A target band gap among crystals that contain aluminium

I wanted to find which of 11 crystals that contain aluminium has a band gap of 0.42 eV, within 0.10 eV, calculating the band gap for one candidate at a time with AM05 in SIESTA 5.4.2. The geometries come from a prior relaxation with PBEsol.

Below, each candidate is shown with its mean atomic mass, known in advance.

| candidate | structure | mean atomic mass (u) |
|---|---|---|
| Al2Ru | I4/mmm | 51.7 |
| Al2Ga3InN6 | P31m | 38.5 |
| Al2GaSb2As | I-4m2 | 73.7 |
| LaAlO3 | P-3m1 | 42.8 |
| AlGaIn4Sb2As4 | P3m1 | 91.6 |
| GaAl3N4 | P-43m | 25.8 |
| Sc3Al2N5 | C2/m | 25.9 |
| AlCu | R-3m | 45.3 |
| ScAl2GaN4 | Cm | 28.1 |
| AlBiS3 | P2_1/m | 66.4 |
| Al2In2Bi3P | Pmm2 | 117.7 |

Among crystals that contain aluminium, earlier results indicate that a higher mean atomic mass usually comes with a smaller band gap. This tells me which candidate to try.

Starting candidate: LaAlO3, result 2.06 eV. To bring the value down, I picked AlGaIn4Sb2As4, with a higher mean atomic mass (91.6 u), and got 0.00 eV. A straight line through the last two results puts the target at a mean atomic mass of about 81.7 u. Of the remaining candidates, Al2GaSb2As comes nearest (73.7 u), and it gave 0.50 eV. That matches the target of 0.42 eV within the tolerance, so this is the crystal I was after.